# Setting the heat capacity at 300 K of AlN (wurtzite) by varying the share of Al replaced by Sc

The aim here is to find the share of Al replaced by Sc at which the heat capacity at 300 K of AlN (wurtzite) comes to 17.5 J/(K·mol of atoms), within 0.2 J/(K·mol of atoms). Each step is a PET-OMAD-S calculation run in UPET. Since calculations could be done at 0, 25, 50, 75 and 100 % only, the question must be answered among these values.

A first calculation at 75 % yields 18.4 J/(K·mol of atoms). The value is above the target. With only one point we cannot tell the direction, so we try 50 % as well, which gives 17.6 J/(K·mol of atoms). This is within the tolerance, so the search ends here.